### Screening crystals that contain titanium for one particular mean nearest-neighbour distance

Here are 10 crystals that contain titanium. We want one whose mean nearest-neighbour distance comes to 2.5313 Å, within 0.0300 Å. Candidates are calculated one after another with PBE in VASP.

The following table lists the known mean atomic mass of each candidate:

```
candidate,mean atomic mass (u)
TiGe (rock salt),60.25
ZrHf2TiO8 (I-42m),52.01
Zr2HfTiSe8 (C222),86.71
CsTiSeO (Pmm2),68.94
TiBe12 (I4/mmm),12.00
TiCrN2 (P3m1),31.97
Hf2TiSi4Ge (Pm),73.73
Ti2W3 (Fmmm),129.45
Sr2CaTi2O7 (I4mm),35.25
Hf2Ti3Nb3Si8 (Pmm2),62.75
```

The choice of candidates draws on a trend seen in crystals that contain titanium. There, a higher mean atomic mass mostly goes with a larger mean nearest-neighbour distance.

The first calculation is for CsTiSeO. It yields 2.3479 Å. That is too low, so the next candidate should have a higher mean atomic mass. The choice is Hf2TiSi4Ge, whose mean atomic mass is 73.73 u. It gives 2.5113 Å. This crystal is the one the search was looking for.